Runs with PBE in the unnamed plane-wave code are used to find the thickness of a film with (11-20) faces at which the minimum direct gap of Zn3CdSe2S2 (P3m1) equals 2.4 eV within 0.1 eV. Calculations are available only at the following settings: 4, 6, 8 and 10 Å.

We start at 8 Å and obtain 1.9 eV. Since the result is too low and one run cannot tell the direction, a second run follows at 6 Å. It gives 2.1 eV. Continuing in the same direction, the run at 4 Å yields 2.5 eV. The result is close enough to the target of 2.4 eV, and the search stops here.